Screening of crystals of three elements for a chosen maximum zone-centre phonon frequency without LO shift

We seek, among 13 crystals of three elements, a crystal whose maximum zone-centre phonon frequency without LO shift equals 379 cm⁻¹ to within 20 cm⁻¹. Each candidate is computed in turn with MACE-MPA-0+D3(BJ) in MACE 0.3.16.

Earlier calculations give the bulk modulus of each candidate, as listed below.

| candidate | bulk modulus (GPa) |
|---|---|
| W2MoSi6 (C222) | 323 |
| YIn4N5 (Immm) | 171 |
| ScInN2 (R3m) | 128 |
| Sb4Te3Se3 (P-1) | 32 |
| Ga5AsP4 (R3m) | 83 |
| Sb2Te2S (R3m) | 47 |
| MgGeN2 (R-3m) | 195 |
| LiAgS (Cmcm) | 30 |
| Al4GaAs5 (I-4) | 87 |
| Al4AsP3 (Amm2) | 100 |
| In8As5P3 (P2) | 64 |
| Al8AsP7 (Cm) | 102 |
| NbBiO4 (P2/c) | 144 |

Earlier results for crystals of three elements indicate that those with a higher bulk modulus mostly have a higher maximum zone-centre phonon frequency without LO shift, which is used to guide the search. The first candidate, In8As5P3, gives a maximum zone-centre phonon frequency without LO shift of 320 cm⁻¹. Next is Al4AsP3, whose bulk modulus of 100 GPa is higher. Its result is 422 cm⁻¹. A lower bulk modulus is needed, and Ga5AsP4 (83 GPa) is calculated next, returning 372 cm⁻¹. Since this agrees with the target of 379 cm⁻¹, the search ends with this crystal.